# Picking a crystal by its formation energy among crystals that contain molybdenum

The goal: among 11 crystals that contain molybdenum, find a formation energy of −0.39 eV/atom. Within 0.08 eV/atom is fine. The formation energy comes from PBE, run in VASP, candidate by candidate.

For each candidate we already know the mean atomic mass. Here it is:

```
candidate         mean atomic mass (u)
NbMo4 (I4/mmm)                   95.34
MoSb2 (Pnnm)                    113.16
Nb3Mo2CN4 (Amm2)                 53.87
Fe2Mo3C (P4_132)                 68.59
MoO2 (I4/m)                      42.65
TaMo (Cmmm)                     138.45
MoGeCS (P-6m2)                   53.16
VMoP2 (P-6m2)                    52.21
TaV2MoO6 (R3)                    47.48
Ta2MoSi6 (Immm)                  69.60
TaMo3N4 (P-3m1)                  65.60
```

Here is a useful trend. Among crystals that contain molybdenum, when the mean atomic mass is higher, the formation energy is mostly higher too. Earlier results show this. We follow it.

Let's begin with TaMo. We get −0.10 eV/atom.

The value is too high, so we move to a lower mean atomic mass. We take MoSb2 (113.16 u) and get 0.19 eV/atom.

With MoSb2 we drifted away from the target. So there's more to it than the mean atomic mass. Let's continue. Since the result is above the target, Ta2MoSi6 is chosen next for its lower mean atomic mass of 69.60 u. Its result is −0.42 eV/atom.

So this is the crystal we were looking for.